Calculations with PBEsol in VASP are used to find the pressure at which CaSbCN (R3m) has a volume per atom of 21.88 Å³, within 0.05 Å³. The available settings are limited to 0, 0.5, 1 and 1.5 GPa.

The search is started at 0 GPa, where 22.65 Å³ is obtained. Because pressure lowers the volume per atom, and the value so far is too high, the search was moved to 0.5 GPa. A value of 22.24 Å³ was found. From a straight line through the two most recent results, the target is expected near 0.94 GPa. At 1 GPa, the closest available setting, 21.87 Å³ is obtained. This lies within the tolerance of the target, and the search is stopped here.